## Which of the crystals of space group Pm-3m that contain nitrogen has the wanted maximum zone-centre phonon frequency without LO shift

I am looking for a crystal among 9 crystals of space group Pm-3m that contain nitrogen whose maximum zone-centre phonon frequency without LO shift is 486.84 cm⁻¹, within 20.00 cm⁻¹. Each candidate is calculated in turn with PET-OMat-S in UPET. Earlier calculations provide the volume per atom for all candidates, listed here.

| candidate | volume per atom (Å³) |
|---|---|
| GaAl3N4 | 8.8 |
| Ru4N | 12.7 |
| GaCo3N | 10.5 |
| ZnNi3N | 10.6 |
| Sc3SnN | 17.8 |
| Al3InN4 | 9.8 |
| YSc3N | 20.1 |
| Zr3WN4 | 11.6 |
| MnIr3N | 13.6 |

Among crystals of space group Pm-3m that contain nitrogen, the volume per atom and the maximum zone-centre phonon frequency without LO shift have mostly moved in opposite directions in earlier results: where the volume per atom is larger, the maximum zone-centre phonon frequency without LO shift is usually lower. The search uses this as a guide.

Starting with GaAl3N4, the maximum zone-centre phonon frequency without LO shift is 658.13 cm⁻¹.

Since the value is too high, a larger volume per atom is needed. Ru4N has 12.7 Å³ and gives 357.76 cm⁻¹.

The last two results, on a straight line, call for a volume per atom near 11.0 Å³. ZnNi3N comes closest with 10.6 Å³ and gives 590.26 cm⁻¹.

A straight line through the last two results puts the target at a volume per atom of about 11.5 Å³. Of those left, Zr3WN4 comes nearest (11.6 Å³). It gives 498.68 cm⁻¹.

That matches the target of 486.84 cm⁻¹, and the search stops after four runs.